This page follows a search among 13 films that contain indium for an electron affinity of 4.40 eV, within 0.04 eV. Each candidate gets its own PBEsol calculation in Quantum ESPRESSO. For each candidate, we already know the band gap from previous calculations. The table collects these values.

| candidate | crystal structure | film | band gap (eV) |
|---|---|---|---|
| GaIn2As2P(010) | Cm | 6.2 Å | 0.4 |
| Al2Ga2InP5(100) | I-4m2 | 3.9 Å | 1.7 |
| AlGaIn2O6(11-20) | R-3 | 5.3 Å | 1.6 |
| InTlS2(11-20) | P6_3/mmc | 7.7 Å | 1.4 |
| Al2GaInN4(010) | – | 12 Å, Ga at the surface | 1.3 |
| Cs2InAgF6(110) | Fm-3m | 6.4 Å | 2.5 |
| GaIn2P3(010) | Imm2 | 18.2 Å | 1.0 |
| GaInBAs3(11-20) | P3m1 | 5.8 Å | 0.4 |
| AlIn4AsP4(11-20) | R3m | 4.1 Å | 1.8 |
| GaIn2As3(100) | I-4m2 | 4.2 Å | 1.1 |
| InCuSe2(110) | I-42d | 8.2 Å | 0.7 |
| GaInP2(110) | I-42d | 4.0 Å | 1.8 |
| In5Sb2As3(100) | I-4m2 | 4.4 Å | 0.9 |

Earlier results for films that contain indium suggest a rule of thumb. If the band gap is larger, the electron affinity is mostly smaller, and this steers the search.

Our first calculation, for GaIn2As3(100), yields 3.95 eV. We need a higher result, so we take GaIn2As2P(010), with a smaller band gap of 0.4 eV. The calculation gives 4.67 eV. From the last two points, a straight line gave about 0.7 eV for the band gap at the target. InCuSe2(110), with 0.7 eV, was nearest among those left and gave 4.39 eV. This crystal matches the target of 4.40 eV, and the search ends.